## Finding the biaxial strain in the (001) plane that gives Sr3HfMn2O9 (P4/mmm) a chosen density of states near the Fermi level

Using r2SCAN in VASP, we look for the biaxial strain in the (001) plane that brings the density of states near the Fermi level of Sr3HfMn2O9 (P4/mmm) to 0.253 states/eV per atom, within 0.004 states/eV per atom. The set of possible runs is fixed: -2.25, -1.5, -0.75 and 0 %.

A first calculation at 0 % yields 0.282 states/eV per atom. With the first run at the end of the available range and its result too high, the search can only move one way. Next is −1.5 %, which gives 0.252 states/eV per atom. The run at −1.5 % gives 0.252 states/eV per atom, which meets the target, so the search ends here after two runs. If we interpolate between the runs, exactly 0.253 states/eV per atom corresponds to about −1.450 %.